At which pressure does the density of HfPbO3 (cubic perovskite) come to 10.747 g/cm³, within 0.030 g/cm³? Calculations with PBE, run in VASP, are used to settle this. No runs can be made between the listed settings, which are 0, 3, 6 and 12 GPa.

At 0 GPa, the starting point, the result is 10.110 g/cm³.

It is known that pressure raises the density. With the value so far too low, the workflow continues on the side this indicates and calculates 3 GPa, which yields 10.286 g/cm³.

Following a straight line through the previous two runs, the target should lie near 10.9 GPa. The nearest setting that can be used is 12 GPa, and it yields 10.761 g/cm³.

This result lies within the tolerance around the target of 10.747 g/cm³, so the search stops here after three runs.